**Finding the strain along [001] under uniaxial stress that gives WMoTe4 (Pmmn) a chosen volume per atom**

The target is a volume per atom of 26.381 Å³ for WMoTe4 (Pmmn), within 0.020 Å³, and the variable to adjust is the strain along [001] under uniaxial stress. Each run was a calculation with rVV10 in the unnamed plane-wave code. It should be said that runs could only be carried out at -1.5, -0.75, 0, +0.75 and +1.5 %, and no intermediate settings were considered.

The first run, at +0.75 %, gives 26.728 Å³. It is known that stretching a crystal usually gives it more volume. As the result up to this point was too high, this pointed towards 0 %, which gave 26.616 Å³.

The last two runs, joined by a straight line, point to about -1.57 %. At -1.5 %, the closest setting to that, the value is 26.382 Å³. This lies close enough to the target of 26.381 Å³, and the search was therefore stopped after three runs.